We want to find the pressure at which SiSn3O8 (P2/m) has a band gap of 2.5 eV, within 0.1 eV. To find it, we use calculations with PBEsol, carried out in VASP 6.6.1. Calculations are available only at the following settings: 0, 5, 10 and 20 GPa.

Our starting point is 0 GPa, which gives 1.4 eV.

Since the first run already sat at one end of the range of settings and its value was too low, the remaining candidates all lie on one side of it. Of these, 5 GPa comes next, and it gives 1.6 eV.

We are closer now, though not yet there, so we go on in the same direction to 20 GPa. This gives 2.5 eV.

That is close enough to 2.5 eV, and the search stops after three runs.

The runs described above are set out in the next table, in the same order in which they were carried out.

\begin{tabular}{lr}
\hline
pressure (GPa) & band gap (eV) \\
\hline
0 & 1.4 \\
5 & 1.6 \\
20 & 2.5 \\
\hline
\end{tabular}